Selection of a crystal from crystals that contain oxygen for a set elastic constant C11

The question addressed was which of 11 crystals that contain oxygen would have an elastic constant C11 of 114.46 GPa with a tolerance of 9.00 GPa. Calculations with PBEsol in VASP 6.6.1 were performed on one candidate at a time.

The table below gives the formation energy of every candidate, as known from previous calculations.

| candidate | structure | formation energy (eV/atom) |
|---|---|---|
| PbZrO3 | cubic perovskite | -2.523 |
| Zr2HfPb3O9 | P3m1 | -2.602 |
| BPO4 | I-4 | -2.421 |
| CaZn2O3 | P3m1 | -1.884 |
| CaTi2SnO6 | Fm-3m | -2.764 |
| Ga2CdO4 | I-4 | -1.655 |
| NaReO4 | I4_1/a | -1.785 |
| BaHf2SnO6 | P4/mmm | -3.006 |
| MgHf2ZnO6 | R3 | -2.990 |
| Mg6WSeO12 | R-3 | -2.334 |
| Sr3SiO | Pm-3m | -1.374 |

Earlier results for crystals that contain oxygen showed that those with a higher formation energy mostly had a lower elastic constant C11, and this guided the choice of candidates.

The first calculation, for CaZn2O3, yielded 159.05 GPa. Being too high, the result led to the choice of Ga2CdO4, a crystal with a higher formation energy of -1.655 eV/atom, which yielded 114.99 GPa. The crystal was therefore the one sought, and the search concluded.